**Search for a longitudinal speed of sound target among crystals of space group Immm**

Target: longitudinal speed of sound = 5.219 km/s ± 0.100 km/s. Candidates: 8 crystals of space group Immm. Method: PBEsol in Quantum ESPRESSO, one candidate per run.

Known mean nearest-neighbour distance of the candidates (earlier calculations):

| candidate | mean nearest-neighbour distance (Å) |
|---|---|
| HfSi2SnO8 | 1.8424 |
| Cu2Pt | 2.5836 |
| Hf3SiO8 | 1.9062 |
| Si3SnO8 | 1.8026 |
| NaLi2F3 | 2.0198 |
| NiW2B2 | 2.0848 |
| Ca5Se4S | 2.8909 |
| VNi2 | 2.4874 |

The choice is guided by earlier results for crystals of space group Immm, in which a larger mean nearest-neighbour distance was mostly accompanied by a lower longitudinal speed of sound. NiW2B2 is calculated first. Its longitudinal speed of sound is 6.552 km/s. The value is above the target, which calls for a larger mean nearest-neighbour distance. VNi2, at 2.4874 Å, gives 6.598 km/s. The result for VNi2 does not follow the rule of thumb and moves away from the target. The mean nearest-neighbour distance alone does not govern the outcome. The search continues. Since the value lies above the target, Ca5Se4S is chosen for its larger mean nearest-neighbour distance of 2.8909 Å. It yields 5.255 km/s. The tolerance is met, and this crystal is the one looked for. The search took three runs.